The biaxial strain in the (001) plane is varied until the in-plane stress of Ta3WMo4N4 (P4mm) equals 9.12 GPa to within 1.00 GPa. Each run is a calculation with PBEsol in VASP 6.6.1. Runs can be carried out at -1.5, -0.75, +0.75 and +1.5 % only.

At -0.75 %, the starting point, the calculation returns -5.00 GPa. The present value is too low. As more stretching needs more tensile stress, the appropriate next setting is +0.75 %. The calculation at this setting gives 4.77 GPa. A straight line through the last two runs reaches the target at about +1.42 %. The nearest available setting is +1.5 %, which gives 9.37 GPa. The deviation from 9.12 GPa is within the tolerance. The search is therefore complete after three runs.